### Crystals that contain phosphorus: screening for a target maximum zone-centre phonon frequency without LO shift

The task is to find which of 11 crystals that contain phosphorus has a maximum zone-centre phonon frequency without LO shift of 258.5 cm⁻¹, within 10.0 cm⁻¹. The maximum zone-centre phonon frequency without LO shift is calculated for one candidate at a time with rev-vdW-DF2 in CP2K 2026.2.

The table below lists the volume per atom of the candidates, taken from previous calculations.

```
candidate  structure  volume per atom (Å³)
Al3SbAsP        Imm2                24.611
AlPS4          P-42c                24.115
BaLiP          P-6m2                25.199
B3AsP2          Imm2                12.432
BaPbPI          Pmm2                48.753
Al2SbP         P-4m2                25.137
GaInSbP         Pmm2                28.208
Al2AsP         P-4m2                22.081
In3SbAsP        Imm2                30.735
Al5As3P2         R3m                22.363
GePbP2         I-42d                24.546
```

Earlier results for crystals that contain phosphorus show that those with a larger volume per atom mostly have a lower maximum zone-centre phonon frequency without LO shift. This trend guides the choice of candidates here.

For Al2SbP, the first candidate, the calculation gave 373.0 cm⁻¹.

The result exceeds the target. The next candidate is therefore In3SbAsP, whose volume per atom is larger at 30.735 Å³. Its result was 274.4 cm⁻¹.

As the value is too high, the search moved to a larger volume per atom, choosing BaPbPI (48.753 Å³). The calculation gave 254.0 cm⁻¹.

This identifies the crystal in question, and no further candidates were examined.